The band gap of crystals of space group C2/c: a search for a given value

Calculations with WC in Quantum ESPRESSO 7.5 were made, one candidate at a time, to find which of 12 crystals of space group C2/c reached a band gap of 2.393 eV, within 0.100 eV. These calculations were based on structures that had earlier been relaxed with PBE. The mean atomic mass of each candidate was already known and is listed in the following table.

| candidate | mean atomic mass (u) |
|---|---|
| CdNiSi2O6 | 32.33 |
| Cr2F5 | 28.43 |
| CaGa4O7 | 35.91 |
| TiSiGe | 49.53 |
| K2CO3 | 23.03 |
| TiSi2O6 | 22.23 |
| Cr2Cl5 | 40.18 |
| CaNiSi2O6 | 25.09 |
| Cr2Br5 | 71.93 |
| AlTlH4 | 39.23 |
| CaAl4O7 | 21.67 |
| Ag2CO3 | 45.96 |

Among crystals of space group C2/c, earlier results had shown that a higher mean atomic mass was mostly accompanied by a smaller band gap. I used this to choose the next candidate. The first candidate was Ag2CO3, whose band gap came out as 1.400 eV. The value fell short of the target, and CaGa4O7, whose mean atomic mass of 35.91 u was lower, was calculated next. It gave 2.446 eV. With this result the crystal being looked for had been found, after two runs.